### Searching among crystals that contain phosphorus for a given mean nearest-neighbour distance

Among 11 crystals that contain phosphorus, we look for one whose mean nearest-neighbour distance is 2.424 Å, to within 0.006 Å. Each candidate is calculated in turn with PBEsol, using the unnamed code.

Before any calculation, we have the mean atomic mass of each candidate, as listed below.

| candidate | structure | mean atomic mass (u) |
|---|---|---|
| AlGa3P4 | P-43m | 45 |
| Al4SbAs2P | R3m | 51 |
| Al6SbP5 | P3m1 | 37 |
| Ga2AsP | Ima2 | 61 |
| AlGaInAs2P | Cc | 65 |
| Ga6As5P | P3m1 | 69 |
| NbP2O6 | Pbca | 28 |
| CdCuGe2P4 | I-4 | 56 |
| TaNbAsP | Imm2 | 95 |
| Cd2As3P | C2 | 80 |
| Al4Ga2Sb3AsP2 | P1 | 62 |

Within crystals that contain phosphorus, earlier results show a higher mean atomic mass mostly paired with a larger mean nearest-neighbour distance, and this is what guides the choice here.

We begin with Cd2As3P and obtain 2.433 Å. This is too high, so the next candidate should have a lower mean atomic mass: Ga6As5P, with a mean atomic mass of 69 u. It gives 2.423 Å. Its result lies within the tolerance of the target, so this is the crystal sought, found after two runs.